**A target density among crystals of space group C2/m**

Which of these 11 crystals of space group C2/m has a density of 4.74 g/cm³, give or take 0.40 g/cm³? We go through them one by one, computing the density with PBE in Quantum ESPRESSO.

Each candidate's mean atomic mass is already available, as listed here:

```
candidate  mean atomic mass (u)
W3Mo2                       149
NiRuSi4                      45
Fe3P2O10                     26
NiCu2Pt                      95
Y2ScInN4                     49
NiBi2                       159
ScAlCu2O4                    33
W2Mo                        155
Mg3Zn2O5                     28
PdBi2                       175
HfTa5C6                      96
```

For crystals of space group C2/m, earlier results show that the mean atomic mass and the density mostly rise together, with a higher mean atomic mass going along with a higher density, and that guides the search. The first candidate is PdBi2, with a density of 11.13 g/cm³. We're above the target, so we pick NiCu2Pt, whose mean atomic mass of 95 u is lower. That gives 12.49 g/cm³. That went the wrong way: NiCu2Pt takes us further from the target, which shows the mean atomic mass alone doesn't decide it. We keep going. We're above the target, so we pick Fe3P2O10, whose mean atomic mass of 26 u is lower. That gives 3.70 g/cm³. Following a straight line through the last two results lands at a mean atomic mass near 34 u. ScAlCu2O4, at 33 u, is the nearest remaining match, and it gives 4.69 g/cm³. That settles it: this crystal is the one we were looking for.